Among 10 films that contain sulfur, one with an electron affinity of 3.5 eV, within 0.1 eV, is sought. Calculations use LDA in VASP, for one candidate at a time. A separate relaxation with HSE06 gave the crystal structures used here.

For each candidate, the band gap is known from earlier work. The table collects these results.

| candidate | crystal structure | film | band gap (eV) |
|---|---|---|---|
| In2S3(11-20) | R-3c | 9.9 Å | 0.51 |
| Sr2ZnCu2S2O2(100) | I4/mmm | 7.9 Å | 0.61 |
| Mg2AlAgS4(100) | I-42m | 14.2 Å | 1.34 |
| Mg2CdSeS2(010) | Cmc2_1 | 3.6 Å | 2.84 |
| Bi2SO2(001) | Pnnm | 9.5 Å | 0.44 |
| CaCu2S2(11-20) | P-3m1 | 11.5 Å | 1.03 |
| RhSbS(001) | P2_13 | 6.0 Å | 0.31 |
| Ag3AsS4(100) | Pmn2_1 | 15.5 Å | 0.96 |
| CdZnS2(110) | I-42d | 7.9 Å | 1.83 |
| Mg2ZnSe2S(100) | Cmc2_1 | 18.5 Å | 2.34 |

Earlier results for films that contain sulfur show that those with a larger band gap mostly have a smaller electron affinity. This guides the choice of candidate.

We start with Bi2SO2(001). The calculated electron affinity is 4.5 eV. This is too high. So a crystal with a larger band gap is next: CdZnS2(110), with a band gap of 1.83 eV. It gives 4.4 eV. The result is too high. We turn to a larger band gap and choose Mg2CdSeS2(010) (2.84 eV). It yields 3.5 eV. This crystal meets the target of 3.5 eV. No more candidates need testing.